# Finding the biaxial strain in the (0001) plane that gives BN (P6_3/mmc) a chosen band gap

This search looks for the biaxial strain in the (0001) plane that gives BN (P6_3/mmc) a band gap of 4.123 eV, to within 0.010 eV. Each run is an r2SCAN calculation in Quantum ESPRESSO. The calculations used structures relaxed beforehand with rev-vdW-DF2. Runs can be made at -0.75, 0, +0.75 and +1.5 % only.

At 0 %, the first result is 4.153 eV. The result is too high. A second run at +0.75 % shows the direction. It gives 4.089 eV. The search found no setting within the tolerance. The target of 4.123 eV falls between the results for 0 % and +0.75 %. No setting lies between these two. The best result is that for 0 %, 4.153 eV. A linear estimate puts the target at about +0.35 %.